Which of 10 gold-doped crystals that contain silicon has a substitution energy of 1.541 eV, to within 0.090 eV? To find out, the substitution energy is calculated for one candidate at a time with r2SCAN in the unnamed plane-wave code.

Previous calculations supply the change in volume per atom of all the candidates, gathered in the table below.

| candidate | crystal structure | defect | change in volume (%) |
|---|---|---|---|
| CdSiP2 | I-42d | Au-doped, cell of 40 atoms | -0.84 |
| Co2PdPtSi4 | Pm | Au-doped, cell of 32 atoms | 2.25 |
| CoSi | P2_13 | Au-doped, cell of 32 atoms | 3.16 |
| ZnCdSi2P4 | I-4 | Au-doped, cell of 40 atoms | -0.77 |
| WSi2 | P6_222 | Au-doped, cell of 27 atoms | 2.14 |
| ThOs2Si2 | I4/mmm | Au-doped, cell of 25 atoms | 0.59 |
| CuAgHgSiSe4 | I-4 | Au-doped, cell of 32 atoms | -0.91 |
| Ag2SiTe3 | Cmc2_1 | Au-doped, cell of 36 atoms | -0.32 |
| Co3NiSi4 | R3 | Au-doped, cell of 32 atoms | 2.79 |
| Pd2Si | P-62m | Au-doped, cell of 27 atoms | 0.78 |

The choice is guided by what earlier results show for gold-doped crystals that contain silicon: those with a larger change in volume per atom mostly also have a higher substitution energy.

We start with Au-doped Pd2Si, which gives 1.170 eV.

Since the value is below the target, a crystal with a larger change in volume per atom comes next. Au-doped WSi2, whose change in volume per atom is 2.14 %, yields 1.507 eV.

With that result, the search has found its crystal, after two runs.